Which of these 13 crystals of space group R3 has a band gap of 2.599 eV, give or take 0.100 eV? We work through them one by one with WC runs in GPAW 26.7.0. Before these calculations, all structures had been relaxed with PBE. For guidance, the mean atomic mass of each candidate, already known:

| candidate | mean atomic mass (u) |
|---|---|
| NaLiTaNbS6 | 49.6 |
| ScAl2GaO6 | 26.5 |
| CsLiNb2O6 | 42.2 |
| Li2NbSbO6 | 32.5 |
| Zr3Ge3N8 | 43.1 |
| KLiNb2O6 | 32.8 |
| MgZnGe2O6 | 33.1 |
| CaCdSn2O6 | 48.6 |
| Zr3Sn3N8 | 53.0 |
| Li2NbAsO6 | 27.8 |
| BaSrLaRuO6 | 56.1 |
| MgZnSiGeO6 | 28.6 |
| Cd2WGeO6 | 57.7 |

For crystals of space group R3, past results show mean atomic mass and band gap mostly moving in opposite directions: a higher mean atomic mass, a smaller band gap. That steers the search.

Zr3Ge3N8 goes first and gives 1.137 eV. Below target. Next is Li2NbSbO6, with a lower mean atomic mass (32.5 u). Result: 2.901 eV. From a straight line through the last two results, we'd want a mean atomic mass near 34.3 u. MgZnGe2O6 comes nearest (33.1 u) and gives 2.665 eV. MgZnGe2O6 does it, with 2.665 eV. That is three runs in total.